The question here is at which biaxial strain in the (0001) plane the density of Bi2Te (P-3m1) reaches 8.808 g/cm³, within 0.005 g/cm³. I answered it with PBE+D3 calculations in VASP. We were limited to runs at -0.75, 0, +0.75 and +1.5 %.

The first run, at -0.75 %, gives 8.844 g/cm³. So far the result is too high. Since stretching a crystal usually lowers its density, the next setting should be 0 %. The run with 0 % gives 8.806 g/cm³. This result is within the tolerance of the target. The search ends here. Between the runs, an interpolation puts exactly 8.808 g/cm³ at about -0.039 %.